# Finding the biaxial strain in the (110) plane that gives Mn2AlGaGe2 (P4mm) a chosen density of states at the Fermi level

The target is a density of states at the Fermi level of 0.69 states/eV per atom for Mn2AlGaGe2 (P4mm), with a tolerance of 0.01 states/eV per atom. We vary the biaxial strain in the (110) plane and calculate each setting with PBEsol in VASP. Only the settings -2.4, -1.6, -0.8 and 0 % can be computed, and the search is restricted to these values.

The first run, at 0 %, gives 0.66 states/eV per atom. Since the first run, at the very edge of the range, fell short of the target, the search could only move one way. The run at −0.8 % followed and returned 0.69 states/eV per atom. Since this is within the tolerance, we stop here.